**A target electron affinity among films with (11-20) faces that contain sulfur**

So here's the problem: of 15 films with (11-20) faces that contain sulfur, which one has an electron affinity of 4.44 eV, to within 0.05 eV? We'll compute the electron affinity one candidate at a time, with PBE in VASP.

We can start from what earlier calculations tell us, namely the band gap of each candidate:

```json
[
  {"candidate": "CdHg2Te2S(11-20)", "crystal structure": "P3m1", "film": "6.8 Å", "band gap (eV)": 1.0},
  {"candidate": "Ga2CS(11-20)", "crystal structure": "R3m", "film": "7.0 Å", "band gap (eV)": 1.0},
  {"candidate": "MgPbSeS(11-20)", "crystal structure": "R3m", "film": "8.1 Å", "band gap (eV)": 1.9},
  {"candidate": "Sn2Pb3Se3S2(11-20)", "crystal structure": "R-3m", "film": "4.3 Å", "band gap (eV)": 1.4},
  {"candidate": "ZnHg4S5(11-20)", "crystal structure": "R3m", "film": "4.2 Å", "band gap (eV)": 1.4},
  {"candidate": "Zn3TeSeS(11-20)", "crystal structure": "P3m1", "film": "6.1 Å", "band gap (eV)": 1.9},
  {"candidate": "MgZnSeS(11-20)", "crystal structure": "P3m1", "film": "12.1 Å", "band gap (eV)": 2.3},
  {"candidate": "KYS2(11-20)", "crystal structure": "R-3m", "film": "6.1 Å", "band gap (eV)": 1.8},
  {"candidate": "CdHgTeS(11-20)", "crystal structure": "P3m1", "film": "4.5 Å", "band gap (eV)": 1.8},
  {"candidate": "CdHgS2(11-20)", "crystal structure": "R3m", "film": "6.3 Å", "band gap (eV)": 1.3},
  {"candidate": "NaSbSeS(11-20)", "crystal structure": "R3m", "film": "8.1 Å", "band gap (eV)": 1.5},
  {"candidate": "Cd3SeS2(11-20)", "crystal structure": "P3m1", "film": "6.4 Å", "band gap (eV)": 1.6},
  {"candidate": "Sn2SeS(11-20)", "crystal structure": "R-3m", "film": "8.4 Å", "band gap (eV)": 0.9},
  {"candidate": "MgZn3SeS3(11-20)", "crystal structure": "R3m", "film": "3.9 Å", "band gap (eV)": 3.0},
  {"candidate": "Mg2SeS(11-20)", "crystal structure": "P3m1", "film": "10.3 Å", "band gap (eV)": 2.9}
]
```

For films with (11-20) faces that contain sulfur, the band gap and the electron affinity have mostly moved in opposite directions in earlier results: a larger band gap, a smaller electron affinity. That tells us where to look next. For the first run we take ZnHg4S5(11-20) and get 4.29 eV. Since that's too low, we look for a smaller band gap. For CdHgS2(11-20) the band gap is 1.3 eV, and the result is 4.46 eV. That meets the target of 4.44 eV within the tolerance, so this crystal is the answer. The search took two runs.